# Pressure as a handle on the shortest interatomic distance of NaF (rock salt)

At which pressure does the shortest interatomic distance of NaF (rock salt) come to 2.340 Å, within 0.003 Å? Calculations with PBE in the unnamed code answer this. For this exercise, the available settings are limited to -2, -1, 0, 0.3, 0.7, 1.5, 3, 5, 7.5 and 10 GPa.

The search begins at 0 GPa, which gives 2.351 Å.
So far the result is too high, and it is known that pressure usually brings the atoms closer together. The search therefore continues with 0.3 GPa and obtains 2.346 Å.
Drawing a straight line through the last two results gives an estimate of about 0.66 GPa. We run at 0.7 GPa, the nearest available setting, and get 2.339 Å.
With this, the result is within the tolerance and we stop after three runs.